The pressure at which GaN (wurtzite) reaches a set lattice parameter a

The lattice parameter a of GaN (wurtzite) depends on the pressure. The aim is a value of 3.1527 Å, within 0.0010 Å. The runs use Tersoff in LAMMPS. Calculations are available only at 0, 1.5, 3, 4.5 and 6 GPa.

Run 1 is at 3 GPa and gives 3.1662 Å. A result that is too high calls for a change of setting. The change is chosen because pressure usually shortens the lattice parameters. 4.5 GPa is taken next. It yields 3.1592 Å. A linear estimate gives about 5.9 GPa. The run is made at 6 GPa, as close as the settings allow. The result is 3.1524 Å. The result matches the target of 3.1527 Å within the tolerance. No further run is needed.